The aim of this search is to find which of 10 crystals of four elements has a Young's modulus of 89.48 GPa, within 10.00 GPa. The Young's modulus is calculated with PET-OMAD-S in UPET for one candidate at a time. The following table collects the mean nearest-neighbour distance of every candidate, taken from earlier calculations.

| candidate | structure | mean nearest-neighbour distance (Å) |
|---|---|---|
| Co2PtSnO4 | C2/m | 1.9449 |
| Ba2InPO6 | P4/mmm | 2.0474 |
| Ti2MoCN2 | I4/mmm | 2.1064 |
| Al3InBAs5 | R3m | 2.3655 |
| ScZr3B2C4 | Amm2 | 1.7953 |
| CdHgTeSe | R3m | 2.6930 |
| Sc2AlIn2N5 | R-3m | 2.2154 |
| AlGaB2N4 | R3m | 1.6578 |
| Ca4In4Sb3As | R3m | 2.9251 |
| Li4HgRh2Si | R3m | 2.4679 |

Earlier results suggest a useful rule for crystals of four elements: where the mean nearest-neighbour distance is larger, the Young's modulus is mostly lower. The search followed this rule in choosing candidates.

As a starting point, CdHgTeSe is calculated, giving a Young's modulus of 33.12 GPa. With the result too low, Li4HgRh2Si is chosen next for its smaller mean nearest-neighbour distance of 2.4679 Å. It gives 77.93 GPa. The last two results define a straight line that reaches the target at a mean nearest-neighbour distance of about 2.4099 Å. Of the candidates not yet calculated, Al3InBAs5 (2.3655 Å) is closest, and its result is 89.05 GPa. With this result the search is complete: this crystal is the one that was looked for, and it took three runs to find it.